# Finding the share of Se replaced by S that gives Ti2TeSe3 (P3m1) a target lattice parameter a

We want to find the share of Se replaced by S at which Ti2TeSe3 (P3m1) has a lattice parameter a of 3.440 Å, to within 0.007 Å, using LDA in SIESTA. The settings open to us are 0, 33.3, 66.7 and 100 %, and no runs are possible in between.

At 66.7 %, the first calculation yields 3.397 Å. That is below the target. To see which way the value moves, we also ran at 100 % and obtained 3.345 Å. The linear estimate from the last two runs is about 39 %. The closest setting we can use is 33.3 %, which yields 3.435 Å. This lies within the tolerance of the target, so the search ends here, after three runs.